For Al3Co (Cu3Au type), we search for the thickness of a film with (111) faces that gives a work function of 4.422 eV within 0.004 eV, calculating each setting with PBEsol in GPAW. Keep in mind that calculations are available only at 6.5, 8.7, 10.9 and 13 Å, so the answer has to be one of these settings.

We start at 8.7 Å and obtain 4.343 eV. The result falls short of the target. A second point is needed to see the trend, and at 13 Å we find 4.335 eV.

The last step went the wrong way, so we try 6.5 Å, on the other side. This gives 4.423 eV. That is close enough to the target of 4.422 eV, and the search ends after three runs.